### Finding the strain along [001] under uniaxial stress that gives GeSiC2 (P-4m2) the wanted band gap

Target: a band gap of 1.625 eV for GeSiC2 (P-4m2), within 0.007 eV, to be reached by adjusting the strain along [001] under uniaxial stress. Runs use revPBE+D3(BJ) in PySCF. Structures were relaxed beforehand with PBEsol. Possible settings: -1, -0.5, 0, +0.5 and +1 % only.

The first run, at +0.5 %, gives 1.592 eV. Too low. With one point the direction is unknown, so the next run is at -0.5 %, giving 1.657 eV. A linear estimate from the last two runs points to about -0.01 %. The closest available setting, 0 %, gives 1.624 eV. Close enough to 1.625 eV, and the search stops here.